## Adjustment of the biaxial strain in the (010) plane to reach a chosen band gap for Nb2O5 (Pmmn)

Target: a band gap of 2.13 eV for Nb2O5 (Pmmn), within 0.01 eV. The setting varied is biaxial strain in the (010) plane, and each run is carried out with PBEsol in VASP. Calculations can be carried out only at -3, -2, -1 and 0 %, so any answer is restricted to these settings.

Starting at -1 % gives a value of 2.07 eV.

Too low. A single run cannot indicate the direction of change, so we try -2 % next, which gives 2.00 eV.

A straight line through the last two runs reaches the target at about -0.1 %. The nearest available setting is 0 %, which gives 2.13 eV.

As this falls within the tolerance, the search is complete after three runs.